The aim is to find, among 16 elemental crystals, one whose elastic constant C44 comes to 41.0 GPa, within 4.0 GPa. I ran optB88-vdW in VASP for one candidate at a time.

Each candidate's mean nearest-neighbour distance is known from earlier calculations and is given in the following table.

| candidate | mean nearest-neighbour distance (Å) |
|---|---|
| Au (fcc) | 2.94 |
| Fe (bcc) | 2.44 |
| Ge (P6_3/mmc) | 2.51 |
| Ti (hcp) | 2.86 |
| Rh (fcc) | 2.71 |
| Al (fcc) | 2.87 |
| Ag (fcc) | 2.92 |
| Ni (fcc) | 2.48 |
| Hf (fcc) | 3.15 |
| Ta (bcc) | 2.87 |
| Mn (bcc) | 2.41 |
| Pt (fcc) | 2.81 |
| Si (diamond) | 2.37 |
| Cu (fcc) | 2.56 |
| Au (bcc) | 2.86 |
| Mo (bcc) | 2.74 |

In my earlier results for elemental crystals, those with a larger mean nearest-neighbour distance mostly have a lower elastic constant C44. I used this to guide the choice, but only within elemental crystals.

First I calculated Al and got 21.2 GPa. That is too low, so I moved to a crystal with a smaller mean nearest-neighbour distance: Pt, at 2.81 Å. It gave 57.6 GPa. The result was above the target, so the next run was Ti, with its larger mean nearest-neighbour distance of 2.86 Å. It gave 38.9 GPa. This crystal is the one I was looking for, so the search ends here.